Finding the pressure at which Ti2SnPbO6 (P4/mmm) reaches the wanted lattice parameter a

We look for the pressure at which Ti2SnPbO6 (P4/mmm) has a lattice parameter a of 3.901 Å, within 0.002 Å. All runs use r2SCAN in VASP 6.6.1. At present, runs can be done only at 0, 1.5, 3, 4.5 and 6 GPa.

The first run, at 0 GPa, gives 3.930 Å. It is known that pressure usually shortens the lattice parameters. With the value too high, the next setting is 1.5 GPa, and it gives 3.920 Å. By a straight line through the last two points, the target lies near 4.3 GPa. At 4.5 GPa, the closest available, the result is 3.901 Å. This is within tolerance of the target, so the search ends.